The question is which of 14 films that contain sulfur has an electron affinity equal to 3.940 eV to within 0.100 eV. Candidates are calculated one after another with PBEsol+D3(BJ), using GPAW. The crystal structures were relaxed beforehand with PBEsol.

For each candidate, the band gap from earlier calculations is as follows.

```
candidate,crystal structure,film,band gap (eV)
ZnS(11-20),wurtzite,3.8 Å,3.15
MgZn2SeS2(11-20),P3m1,7.8 Å,2.49
Zn3HgS4(010),Cm,3.9 Å,2.68
Sn3TeSe3S2(110),–,"8 Å, Te at the surface",0.39
KLiZnS2(100),I-4m2,3.9 Å,2.62
MgS(110),rock salt,20.1 Å,1.77
ZnHgS2(11-20),P3m1,7.9 Å,1.57
Cd2As2SO6(110),–,"11 Å, S at the surface",1.82
ZnCd2SeS2(010),Imm2,6.1 Å,1.68
AlAgS2(110),I-42d,4.0 Å,2.66
GaCuSO(11-20),P3m1,3.5 Å,1.52
MgCdTeS(11-20),P3m1,8.6 Å,1.93
BaCSNCl(010),P2_1/m,9.1 Å,3.95
Be3Te2S(110),–,"12 Å, S at the surface",2.22
```

In earlier results for films that contain sulfur, crystals with a larger band gap mostly had a smaller electron affinity, and this is used to direct the search. The first candidate is Zn3HgS4(010). Its electron affinity is 3.510 eV. Since the value falls short of the target, the search moves to a smaller band gap. Be3Te2S(110), at 2.22 eV, gives 2.788 eV. The result for Be3Te2S(110) moved away from the target, contrary to the rule of thumb. Band gap therefore does not determine the outcome alone. The search continues. To raise the result, ZnHgS2(11-20) is chosen, whose band gap is smaller (1.57 eV). Its value is 4.369 eV. Assuming a linear relation between the last two points gives 1.75 eV. The remaining candidate closest to this in band gap is MgS(110) (1.77 eV). Its value is 3.292 eV. To raise the result, ZnCd2SeS2(010) is chosen, whose band gap is smaller (1.68 eV). Its value is 3.891 eV. This crystal is the one sought, and the search ends.